## Screening crystals of space group R-3m for a target density

This search identifies, among 16 crystals of space group R-3m, a crystal whose density equals 8.12 g/cm³ within 0.30 g/cm³, calculating one candidate at a time (EAM, LAMMPS 22 Jul 2025). The table gives the known mean atomic mass of every candidate.

```
candidate   mean atomic mass (u)
NiCu4                       62.6
FeNi4Au2                    97.8
NiCu2Pt                     95.2
FePt                       125.5
CoAg                        83.4
Co5Cu3                      60.7
CoPd                        82.7
CoNi2Cu2                    60.7
Fe4Co3                      57.2
Co2Au3                     141.8
Fe2NiPt                     91.4
AlNi2Cu4Pt                  74.2
Ag6Au7                     155.8
Ag2Au5                     171.5
Mg                          24.3
Ni2Cu5                      62.2
```

Earlier results show that crystals of space group R-3m with a higher mean atomic mass mostly have a higher density. The selection follows this trend.

1. The first candidate, Ni2Cu5, gives 8.89 g/cm³.
2. Too high. A lower mean atomic mass is needed, so Fe4Co3 (mean atomic mass 57.2 u) is calculated, giving 8.31 g/cm³.

The search stops here: this is the crystal sought.